We have 13 crystals of space group P-6m2. We want one whose density is 3.459 g/cm³, give or take 0.300 g/cm³. The density comes from PBEsol calculations in SIESTA, one crystal after another. Known in advance: the mean atomic mass of each candidate. Here it is:

```
candidate	mean atomic mass (u)
Ge3Pb	106.3
Ag3Pd3Sn2	110.0
HfGaP2F	65.8
TaVN2	65.0
Ca3SeS2	43.9
TiVGe2	61.0
NbRuGe	88.9
Y2GaInO6	45.8
Ca3TiAs2C	47.1
Li2CdGe	49.7
ScInN2	46.9
KCaCO3F	22.6
Pt4Si3Ge3	108.2
```

Earlier results for crystals of space group P-6m2 give a useful rule. A higher mean atomic mass mostly comes with a higher density. So the mean atomic mass guides the choice.

For Ag3Pd3Sn2, the first candidate, the density is 10.776 g/cm³. Too high. We move to a lower mean atomic mass and pick Ca3SeS2, whose mean atomic mass is 43.9 u. This gives 3.070 g/cm³. From a straight line through the two most recent points, a mean atomic mass of about 47.2 u is expected to meet the target. Among those left, Ca3TiAs2C (47.1 u) is nearest, and its result is 3.515 g/cm³. The result is within the tolerance of the target. We have found the crystal.